### Selecting from crystals that contain molybdenum by minimum direct gap

The question is which of 12 crystals that contain molybdenum has a minimum direct gap of 1.8 eV, within 0.1 eV. The minimum direct gap is calculated for one candidate at a time with r2SCAN+rVV10 in VASP.

The following table gives, for each candidate, the volume per atom taken from earlier calculations.

\begin{tabular}{lrr}
\hline
candidate & structure & volume per atom (Å³) \\
\hline
MoSe2 & P6\_3/mmc & 20.7 \\
WMo3Te8 & Pmm2 & 25.8 \\
MoTe4Br & P-1 & 30.7 \\
W3MoS8 & P-6m2 & 18.1 \\
Mo2SeS3 & P2\_1/m & 18.8 \\
WMo3Se2S6 & Imm2 & 18.8 \\
MoSe2 & R3m & 20.7 \\
MoS2 & P6\_3/mmc & 18.1 \\
MoS2 & R3m & 18.0 \\
MoSn2Se3S3 & Cm & 23.7 \\
WMo3Se8 & Pmm2 & 20.8 \\
WMoSe3S & P3m1 & 20.0 \\
\hline
\end{tabular}

Earlier results for crystals that contain molybdenum show that those with a larger volume per atom mostly have a smaller minimum direct gap. This guides the choice of candidates.

The first candidate is WMo3Se8, with a calculated minimum direct gap of 1.3 eV.

To bring the result up, a candidate with a smaller volume per atom is needed. The next calculation is for MoS2 (R3m), with a volume per atom of 18.0 Å³, and gives 1.8 eV.

The result matches the target of 1.8 eV within the tolerance, so this crystal is the one sought, found after two runs.